# Search over pressure for a set volume per atom in AlGa2InSb2As2 (Cm)

PET-MAD-S 1.6 calculations in UPET 0.3.1 are used to find the pressure that gives AlGa2InSb2As2 (Cm) a volume per atom of 26.4 Å³. A result within 0.1 Å³ counts as a match. The settings that can be computed are 0, 0.5, 1 and 2 GPa.

The first run, at 0 GPa, gives 27.3 Å³. The last result was too high. The choice of the next setting follows from the fact that pressure lowers the volume per atom. That setting is 0.5 GPa. It yields 27.1 Å³.

A linear estimate from the last two runs puts the target near 2.25 GPa. The run is made at 2 GPa, the closest available setting. The result is 26.4 Å³. The result meets the target within the tolerance. No further runs are needed.